Using r2SCAN in the unnamed plane-wave code, we searched for the thickness of a film with (11-20) faces that brings the mean nearest-neighbour distance of Mg2CdHgTe4 (P3m1) to 2.7728 Å, with a tolerance of 0.0020 Å. Our runs are restricted to 4.6, 6.9, 9.2 and 11.4 Å, which means any answer must come from among these points.

A first run at 4.6 Å yielded 2.7391 Å. After the first run, made at an extreme of the range, came out too low, the direction of the search was fixed, and the following run at 6.9 Å produced 2.7598 Å.

The direction was right but the step was too small, so the following run went further, to 9.2 Å, where we found 2.7609 Å. That step was in the right direction but fell short, and going on to 11.4 Å gave 2.7727 Å. The result matches the target of 2.7728 Å within the tolerance, and with four runs made the search was finished.

All of the runs described above appear in the next table, listed in the sequence in which they were made.

| thickness (Å) | mean nearest-neighbour distance (Å) |
|---|---|
| 4.6 | 2.7391 |
| 6.9 | 2.7598 |
| 9.2 | 2.7609 |
| 11.4 | 2.7727 |